The workflow calculates the effective electron mass of 8 crystals that contain aluminium, one at a time. It stops when a result lies within 0.02 mₑ of 0.75 mₑ. The calculations use rev-vdW-DF2 in CP2K. The structures used here come from a prior relaxation with PBEsol. Earlier calculations provide the starting data. The table lists the minimum direct gap for each candidate.

| candidate | structure | minimum direct gap (eV) |
|---|---|---|
| HfAl2PbO6 | P4/mmm | 3.1 |
| Nb3Al3N8 | Pm | 2.0 |
| Sc2AlGa2N5 | R3m | 1.3 |
| Cs2Al2Sb2O7 | P-3m1 | 3.6 |
| AlInP2 | P3m1 | 1.5 |
| Rb2Al2Sb2O7 | P-3m1 | 3.6 |
| GaAlP2 | P3m1 | 1.6 |
| K2Al2Sb2O7 | P-3m1 | 3.5 |

Earlier results for crystals that contain aluminium show that those with a larger minimum direct gap mostly have a larger effective electron mass. This guides the choice of candidates. K2Al2Sb2O7 is calculated first. It gives 0.70 mₑ. The value falls short of the target. A crystal with a larger minimum direct gap is chosen next: Cs2Al2Sb2O7, at 3.6 eV. It gives 0.76 mₑ. This is the crystal the search was looking for. It was found after two runs.